Question: at which biaxial strain in the (001) plane does the density of Ti2Co3Rh3 (P-4m2) come to 9.280 g/cm³, within 0.008 g/cm³? I answer it with PBE calculations in VASP 6.6.1. The available settings are 0, +0.5, +1 and +1.5 %, and nothing in between.

I start at 0 %. It gives 9.336 g/cm³.

I need to correct a value that is too high. Given that stretching a crystal usually lowers its density, the setting to try is +1 %. It yields 9.255 g/cm³.

From a straight line through the last two runs: about +0.69 %. Next run at +0.5 %, the closest I can use. Result: 9.296 g/cm³.

Neither +0.5 % nor +1 % is within the tolerance, although the target falls between their results. Closest: +0.5 %, giving 9.296 g/cm³. Linear interpolation puts 9.280 g/cm³ at about +0.70 %.

All runs described above are listed below in the order I made them.

```
strain (%)  density (g/cm³)
0                     9.336
1                     9.255
0.5                   9.296
```